# Pressure required for a target lattice parameter c in GePb3C2 (P3m1)

This record addresses the following question: at which pressure does the lattice parameter c of GePb3C2 (P3m1) reach 22.11 Å, within 0.01 Å? The answer is determined by calculations with PBEsol+SOC in the unnamed plane-wave code. The search is restricted to the computed settings, namely 0, 1, 2 and 3 GPa.

The search begins at 0 GPa, where the result is 22.21 Å. As pressure usually shortens the lattice parameters, and the value obtained so far was too high, the search continued with 2 GPa. The result was 22.04 Å. From the last two points, a linear estimate puts the target at roughly 1.2 GPa. The nearest setting is 1 GPa, where the result is 22.12 Å. This is within the tolerance, and the search ends here.